## Finding the biaxial strain in its plane that gives ReMoS4 (single layer) a chosen film height

I wanted to know at which biaxial strain in its plane the film height of ReMoS4 (single layer) reaches 2.94 Å, within 0.01 Å. I answered this with calculations using r2SCAN in VASP. The answer has to come from runs at 0, +1.5, +3 and +6 %, as I cannot run at any other setting.

A first calculation at 0 % gives 3.22 Å. My first run used a setting at one end of the range, and its value came out too high. That leaves only the settings on one side, so I ran +1.5 % next. It gives 3.15 Å. Taking the last two runs and joining them by a straight line gives about +6.0 % for the target. Running +6 %, the closest available, gives 2.94 Å. The result meets the target of 2.94 Å within the tolerance, so the search ends after three runs.